Which of 8 crystals that contain oxygen has a Young's modulus of 44 GPa, within 6 GPa? To answer this, the Young's modulus is calculated for one candidate at a time with MACE-MPA-0 in MACE 0.3.16. Values of the formation energy, taken from earlier calculations, are shown for every candidate in the table.

```
candidate	formation energy (eV/atom)
BeAl2O4 (P2_1/m)	-3.0657
BaNb2SnO6 (P4/mmm)	-2.4463
Cu2SeO5 (C2/m)	-0.7123
Sr2NbGaO6 (P4/mmm)	-2.7727
Ba2SrHf3O9 (Pmm2)	-3.5255
La4AlCuO8 (C2/m)	-3.0762
Eu2TeO (R-3m)	-2.0663
Ba3Ta2PbO9 (P-3m1)	-2.8490
```

Among crystals that contain oxygen, a higher formation energy has mostly gone with a lower Young's modulus in earlier results. The choice of candidate follows this.

Calculation begins with Sr2NbGaO6, which gives 211 GPa.

The value is above the target. Moving to a higher formation energy, the search turns to Cu2SeO5 (-0.7123 eV/atom), which gives 43 GPa.

In total two runs were needed to find the crystal that was looked for.